## Searching bismuth-doped crystals for a target change in volume per atom

Among 10 bismuth-doped crystals, one with a change in volume per atom of 1.91 %, within 0.10 %, is sought. Each candidate gets a separate PET-OMat-S calculation in UPET.

Earlier calculations give the distance to the site's neighbours of each candidate:

| candidate | crystal structure | defect | mean distance to neighbours (Å) |
|---|---|---|---|
| Re3SnTe4S4 | R3m | Bi-doped, cell of 48 atoms | 2.9757 |
| SnPbSeS | Pmm2 | Bi-doped, cell of 32 atoms | 3.1410 |
| GeSn2C | P3m1 | Bi-doped, cell of 36 atoms | 2.8617 |
| SiGe2Sn | P3m1 | Bi-doped, cell of 32 atoms | 2.7518 |
| Si2GeC | P-4m2 | Bi-doped, cell of 32 atoms | 2.7421 |
| AlGa5As3P3 | Pm | Bi-doped, cell of 24 atoms | 2.6473 |
| Sn2TiO4 | P4_2/mbc | Bi-doped, cell of 28 atoms | 2.3261 |
| Hf3TiN2 | Cc | Bi-doped, cell of 36 atoms | 2.5998 |
| Ag4SeS | Amm2 | Bi-doped, cell of 24 atoms | 2.9481 |
| LaMg4Si3 | P4/mmm | Bi-doped, cell of 32 atoms | 2.9425 |

The choice draws on earlier results for bismuth-doped crystals: there, a larger distance to the site's neighbours usually comes with a smaller change in volume per atom.

Candidate one is Bi-doped AlGa5As3P3, at 3.17 %.

Too high, so the search moves to a larger distance to the site's neighbours and takes Bi-doped SiGe2Sn (2.7518 Å), which yields 1.18 %.

The last two results, joined by a straight line, place the target at a distance to the site's neighbours of about 2.7135 Å. Bi-doped Si2GeC, at 2.7421 Å, is nearest and gives 1.90 %.

With this result, the crystal sought is found after three runs.